Here the question is which of 9 crystals that contain arsenic gives an elastic constant C13 of 39.9 GPa. A deviation of 0.7 GPa is allowed. The elastic constant C13 is calculated candidate by candidate, using PET-OMat-S in UPET.

For each candidate, the volume per atom has already been calculated. The values are collected below.

<table>
<tr><th>candidate</th><th>structure</th><th>volume per atom (Å³)</th></tr>
<tr><td>In4SbAs3</td><td>P3m1</td><td>31.39</td></tr>
<tr><td>Ta2V2Si4As3P</td><td>I4mm</td><td>15.13</td></tr>
<tr><td>Al2InBAs4</td><td>P3m1</td><td>22.55</td></tr>
<tr><td>Fe2AsBr</td><td>R-3m</td><td>18.10</td></tr>
<tr><td>Ga6Sb3As2P</td><td>P3m1</td><td>26.35</td></tr>
<tr><td>SrFeReAsO6</td><td>R3</td><td>13.57</td></tr>
<tr><td>Al4CdAs4Te</td><td>R3m</td><td>25.60</td></tr>
<tr><td>Al3GaSb3As</td><td>R3m</td><td>28.44</td></tr>
<tr><td>Mg4ZnHgAs4</td><td>P3m1</td><td>21.45</td></tr>
</table>

For crystals that contain arsenic, earlier results link two properties. When the volume per atom is larger, the elastic constant C13 is mostly lower. The search follows this trend. The search begins with Mg4ZnHgAs4. The elastic constant C13 is 33.4 GPa. Too low. The next candidate needs a smaller volume per atom. That is Fe2AsBr, at 18.10 Å³. Its result is 23.9 GPa. Against the rule of thumb, Fe2AsBr moved the result away from the target. The volume per atom is not the only factor. The search continues. Being below the target, the result calls for a smaller volume per atom. The next candidate, SrFeReAsO6 at 13.57 Å³, gives 40.4 GPa. SrFeReAsO6 reaches 40.4 GPa, close enough to 39.9 GPa. It took three runs to find it.